The biaxial strain in the (001) plane at which Si2Ge3Sn (I-4m2) reaches a target in-plane stress

For Si2Ge3Sn (I-4m2), we search for the biaxial strain in the (001) plane that gives an in-plane stress of 1.673 GPa within 0.200 GPa. The calculations use PBE in CP2K. Calculations are possible at -1.5, -0.75, +0.75 and +1.5 % and at no intermediate or further settings.

At −0.75 %, the first run yields −0.919 GPa. The current result is too low. It is known that more stretching needs more tensile stress. The search accordingly steps to +0.75 %, where the value becomes 0.867 GPa. A straight line through the two latest results crosses the target near +1.43 %. We therefore calculate at +1.5 %, the nearest setting, and get 1.682 GPa. The result meets the target within the tolerance, and the search stops after three runs.